Among 13 sheets that contain iodine, I looked for one with a net spin moment per atom of 0.96 μB to within 0.04 μB. The calculations were done with PBE in VASP, one candidate at a time. For reference, these are the mean nearest-neighbour distances of the candidates, known from earlier calculations:

| candidate | mean nearest-neighbour distance (Å) |
|---|---|
| Cr2I5Cl | 2.60 |
| VAsI | 2.59 |
| CrI2Cl | 2.56 |
| CoI2 | 2.78 |
| Cr2ICl5 | 2.40 |
| MnI2 | 2.91 |
| NiI2 | 2.74 |
| VIBrO | 2.15 |
| FeI2 | 2.83 |
| CrIO | 2.23 |
| CrI3 | 2.74 |
| Cr2GePbI2 | 2.79 |
| Fe2GePbI2 | 2.67 |

The choice was guided by earlier results for sheets that contain iodine, where those with a larger mean nearest-neighbour distance mostly had a larger net spin moment per atom. The first calculation, for NiI2, gave 0.67 μB. Since the result is below the target, I moved to a larger mean nearest-neighbour distance and took MnI2 (2.91 Å), which gave 1.67 μB. Drawing a straight line through the last two results, the target should lie near a mean nearest-neighbour distance of 2.79 Å. The closest remaining candidate is Cr2GePbI2 (2.79 Å), which gave 1.36 μB. The result lies above the target. The next candidate was CoI2, with a smaller mean nearest-neighbour distance of 2.78 Å, and it gave 0.94 μB. That matches the target of 0.96 μB within the tolerance, so this is the crystal I was looking for. It took four runs to find it.